## Searching crystals that contain scandium for a given elastic constant C12

The search covers 14 crystals that contain scandium. Goal: an elastic constant C12 of 62.03 GPa, within 6.00 GPa. Each candidate is run separately with MACE-MPA-0+D3(BJ) in MACE.

The formation energy of every candidate is known from earlier calculations and listed below.

| candidate | structure | formation energy (eV/atom) |
|---|---|---|
| ScSb3Te4Se2 | R3m | -0.494 |
| ScTaO4 | I-4m2 | -3.384 |
| Sc2TaNbO8 | I-4 | -3.266 |
| YScAlN3 | P3m1 | -1.654 |
| Sc2Se3 | R-3m | -1.704 |
| ScGaCu2O4 | P-3m1 | -1.975 |
| Sc2GaInO6 | R3 | -2.821 |
| LaScO3 | P3m1 | -3.578 |
| ScAlGa2O6 | R3 | -2.767 |
| ScAl2GaN4 | P4mm | -1.173 |
| MgSc4ZnO8 | F-43m | -3.309 |
| LaSc2N3 | P-3m1 | -1.785 |
| YScInN3 | P3m1 | -1.249 |
| LiScO2 | P4_12_12 | -3.025 |

Among crystals that contain scandium, those with a higher formation energy mostly have a lower elastic constant C12, according to earlier results. The choice follows that. ScGaCu2O4 comes first, with an elastic constant C12 of 71.65 GPa. The last result is above the target, so the search moves to a higher formation energy. LaSc2N3, with -1.785 eV/atom, gives 90.61 GPa. The result for LaSc2N3 moved away from the target, against the rule of thumb. Formation energy is not all that counts. To bring the value down, the next candidate has a higher formation energy: YScInN3 (-1.249 eV/atom). It returns 116.24 GPa. Against the tendency, YScInN3 landed further from the target. Clearly formation energy alone does not decide. To bring the value down, the next candidate has a higher formation energy: ScSb3Te4Se2 (-0.494 eV/atom). It returns 20.28 GPa. A straight line through the last two results puts the target at a formation energy of about -0.822 eV/atom. Closest among those left is ScAl2GaN4 (-1.173 eV/atom), which gives 58.90 GPa. At 58.90 GPa, ScAl2GaN4 is close enough to 62.03 GPa. This took five runs in all.